Find the share of Sb replaced by As for which the band gap of BSb (zinc blende) equals 1.40 eV, within 0.02 eV. The calculations use HSE06 and run in PySCF 2.15.1. Before these calculations, the structures had been relaxed with PBEsol. A calculation is possible at 0, 25, 50, 75 and 100 %, but at no other setting.

At 50 %, the first calculation gives 1.48 eV. We are too high, but one run cannot show the way. The next run is at 75 %. It gives 1.69 eV. The value moved away from the target. We therefore try 25 % instead. It gives 1.36 eV. The answer is that no available setting works. The target 1.40 eV lies between the results of the neighbours 25 % and 50 %, and both are outside the tolerance. The closest is 25 %, giving 1.36 eV. A straight line through the two results reaches the target near 33 %.